At which share of Sc replaced by Al does the volume per atom of YSc5N6 (C2/m) come to 11.68 Å³, within 0.10 Å³? We settle this by calculations with MACE-MPA-0 in MACE. Calculations are available only at the following settings: 0, 20, 60, 80 and 100 %.

We begin at 100 % and obtain 9.58 Å³. The opening run was placed at the edge of the range of settings. Its result fell short of the target, which leaves only the settings on one side to explore. Moving to 80 % gives 10.22 Å³. From a linear estimate based on the last two runs, the target should be reached near 34 %. The closest setting we can use is 20 %, and it yields 11.67 Å³. That is close enough to the target of 11.68 Å³, and the search stops.